## The search for a specified minimum optical phonon frequency among crystals of space group P31m

We look among 11 crystals of space group P31m for one with a minimum optical phonon frequency of 45.2 cm⁻¹, within 5.0 cm⁻¹. The candidates are calculated one after the other with GFN1-xTB, using tblite.

For each candidate, the bulk modulus is already known from previous calculations. These values are collected below.

```
candidate   bulk modulus (GPa)
B6As5N                   180.9
Al5GaP6                   66.9
In6As3P2N                 58.8
Al6As3P2N                 70.7
ZrSi5C6                  185.8
Si5PbC6                  185.9
Si5SnC6                  192.8
In6P5N                    66.7
In6SbAs2P3                59.1
AlGa2In3P6                70.7
TaSi5C6                  186.9
```

Earlier results for crystals of space group P31m show that those with a higher bulk modulus mostly have a higher minimum optical phonon frequency. This guides the choice of the next candidate.

The first candidate is ZrSi5C6, whose minimum optical phonon frequency comes out as 148.7 cm⁻¹. That is too high, so the next candidate is a crystal with a lower bulk modulus: In6SbAs2P3, whose bulk modulus is 59.1 GPa. It gives 22.6 cm⁻¹. The result is below the target. We therefore move to a higher bulk modulus and take Al6As3P2N (70.7 GPa), which gives 69.0 cm⁻¹. The last two results, taken on a straight line, point to a bulk modulus of about 64.8 GPa. We therefore take In6P5N, whose bulk modulus of 66.7 GPa is nearest, and obtain 48.0 cm⁻¹. That matches the target, 45.2 cm⁻¹, and the search ends here.